Among 11 crystals of space group P4/mmm, one is sought whose mean nearest-neighbour distance equals 2.2258 Å to within 0.0300 Å. Calculations with r2SCAN in the unnamed plane-wave code are made for a single candidate at a time. The table below lists the known mean atomic mass of each candidate.

```
candidate,mean atomic mass (u)
TiAlN2,25.7
TiNbC2,41.2
GaInN2,53.1
Ba2LuCu3O6,61.4
LaYAl2O6,37.8
Ti2CuAg,66.8
Ga2Ru,80.2
TiAl5Cu,35.2
Mn5Al4Ga,45.2
In2Ag,112.5
VCoSi2,41.5
```

Among crystals of space group P4/mmm, a higher mean atomic mass has mostly gone with a larger mean nearest-neighbour distance in earlier results. This trend is used to choose which candidate to try.

TiAlN2 is taken first, and its mean nearest-neighbour distance is 2.0684 Å. With the value below the target, a candidate with a higher mean atomic mass is needed, and LaYAl2O6 (37.8 u) gives 2.0192 Å. The rule of thumb fails for LaYAl2O6, whose result lies further from the target, so the mean atomic mass cannot be all that matters. The search continues from here. Since the result is below the target, GaInN2 is chosen next for its higher mean atomic mass of 53.1 u. Its result is 2.2324 Å. That matches the target of 2.2258 Å to within tolerance, so this crystal is the one sought, found after three runs.